This search examines 8 crystals that contain zirconium for an elastic constant C33 of 397.44 GPa, with a tolerance of 20.00 GPa. Each candidate is calculated individually with SevenNet-l3i5, using SevenNet 0.13.0. Values of the volume per atom from earlier calculations are listed below for all candidates.

```
candidate    structure  volume per atom (Å³)
Zr2CO             R-3m                  12.9
Zr2TiSiO8        I-4m2                  12.0
Zr2HfGeS8        P-42m                  20.5
ZrHf2TaN4        I-4m2                  11.6
ZrPb3           I4/mmm                  27.5
Zr4TaC5         I4/mmm                  12.8
Zr4Ti4Ag3Au       I4mm                  19.4
ZrCrSb2          P-3m1                  22.7
```

The choice of candidates is guided by earlier results for crystals that contain zirconium, in which a larger volume per atom mostly accompanies a lower elastic constant C33.

ZrHf2TaN4 is calculated first. Its elastic constant C33 is 503.96 GPa. As the result exceeds the target, the next candidate should have a larger volume per atom. Zr2CO, at 12.9 Å³, is chosen and yields 265.88 GPa. A linear estimate from the last two results places the target near a volume per atom of 12.2 Å³. The nearest remaining candidate is Zr2TiSiO8, with 12.0 Å³, which yields 390.83 GPa. It is thus the crystal that was sought, and the search ends here.